Crystals of 5 elements with a prescribed density

The target is a density of 6.64 g/cm³, within 0.20 g/cm³, among 14 crystals of 5 elements. Each candidate is calculated in turn with MACE-MPA-0, using MACE.

The table lists the candidates with their known mean atomic masses.

\begin{tabular}{lrr}
\hline
candidate & structure & mean atomic mass (u) \\
\hline
AlGa2InSb3As & Cm & 90 \\
WMoSbAsP2 & Pm & 90 \\
HfTiNb4Mn2P4 & Pm & 69 \\
CdCuAgSiS4 & I-4 & 55 \\
BaSrZrHfO6 & Pmmm & 59 \\
ZrSi3GeSnN8 & Pm & 34 \\
LaLuYScO6 & R3 & 54 \\
Mg6ScAl2GaO12 & Pm & 23 \\
MgGa3InCdO8 & R3m & 42 \\
Cd3Ni2AgPtSn3 & Pm & 111 \\
CsLiTaNbO6 & R3m & 51 \\
ZrHfTa2NbC5 & Imm2 & 78 \\
SrZrTiPbO6 & I-4 & 53 \\
KSrZrNbO6 & P4\_2/mmc & 41 \\
\hline
\end{tabular}

Within crystals of 5 elements, earlier results link a higher mean atomic mass to a higher density in most cases, which guides the choice of candidates.

For KSrZrNbO6, the first candidate, the calculation gives 4.79 g/cm³. The value is below the target. A candidate with a higher mean atomic mass, BaSrZrHfO6 at 59 u, gives 6.62 g/cm³. The search ends here, since this crystal meets the target of 6.64 g/cm³.